**Screening crystals that contain molybdenum for a target band gap**

The question was which of 15 crystals that contain molybdenum had a band gap of 1.54 eV, within 0.10 eV. The band gap was calculated for one candidate at a time with HSEsol in VASP. Before these calculations, all structures had been relaxed with PBE. The mean atomic mass was already known for each candidate and is listed below.

| candidate | mean atomic mass (u) |
|---|---|
| SrMoO3 (cubic perovskite) | 46.31 |
| MoSi2 (P6_222) | 50.71 |
| TlMo3Te3 (P6_3/m) | 125.00 |
| WMoO6 (P4mm) | 46.97 |
| W2MoGe6 (C222) | 99.93 |
| CsScWMoO8 (P3m1) | 48.80 |
| Re2MoO9 (P4/mmm) | 51.03 |
| WMoO4 (Pc) | 57.30 |
| W2MoSi5Ge (P1) | 75.19 |
| AgMo2BiO8 (I-4) | 53.06 |
| MoSn3S8 (R-3m) | 59.05 |
| W2MoSi4Ge2 (C2) | 80.14 |
| W2MoO9 (P-3m1) | 50.64 |
| MoTe2O9 (P-3m1) | 41.26 |
| ZrMoS2 (Pmm2) | 62.82 |

The search was guided by a trend seen earlier for crystals that contain molybdenum: where the mean atomic mass was higher, the band gap was mostly smaller.

W2MoSi5Ge was calculated first. Its band gap was 0.29 eV.

A candidate with a lower mean atomic mass was needed because the result was too low. WMoO4, with 57.30 u, gave 0.00 eV.

For WMoO4, the result departed from the target in spite of its mean atomic mass, so the rule of thumb did not fully hold. Since the value fell short of the target, the next candidate was MoTe2O9, with a lower mean atomic mass of 41.26 u. Its result was 1.54 eV.

As this crystal met the target of 1.54 eV, it was taken as the result of the search.